**Which of the point defects in crystals that contain tellurium comes closest to a target change in volume per atom?**

Which of 10 point defects in crystals that contain tellurium has a change in volume per atom of -0.6 %, within 0.1 %? The change in volume per atom is calculated with PBE+D3(BJ) in VASP, one candidate at a time.

From earlier calculations we already know the distance to the site's neighbours of every candidate. These values are collected in the following table.

| candidate | crystal structure | defect | mean distance to neighbours (Å) |
|---|---|---|---|
| TiPtTe3S | Pm | Se-doped, cell of 24 atoms | 2.595 |
| Mo2TeSe2S | P3m1 | Sb-doped, +1.6% biaxial strain in the (0001) plane, cell of 24 atoms | 2.782 |
| Ti3Te4Se2 | P3m1 | Cl-doped, cell of 36 atoms | 2.532 |
| W4TeS7 | P3m1 | 25% Bi | 2.702 |
| Ga3InTeSe3 | P3m1 | Pb-doped, cell of 32 atoms | 2.887 |
| Mo4Te3Se2S3 | P3m1 | Re-doped, cell of 36 atoms | 2.609 |
| HfPt2Te3Se3 | P3m1 | La-doped, cell of 36 atoms | 3.047 |
| In4TeSe2S | P3m1 | Sn-doped, cell of 32 atoms | 2.778 |
| Sb2Te2S | R3m | Cl-doped, cell of 35 atoms | 2.979 |
| CdPbTe2 | R3m | Au-doped, cell of 28 atoms | 2.707 |

We can be guided by a trend seen before in point defects in crystals that contain tellurium: those with a larger distance to the site's neighbours mostly have a larger change in volume per atom. For the first candidate, Se-doped TiPtTe3S, we obtain a change in volume per atom of -1.2 %. The result is below the target. The next candidate should have a larger distance to the site's neighbours, so we take Re-doped Mo4Te3Se2S3 (2.609 Å) and obtain -0.6 %. This crystal meets the requirement, and we stop here after two runs.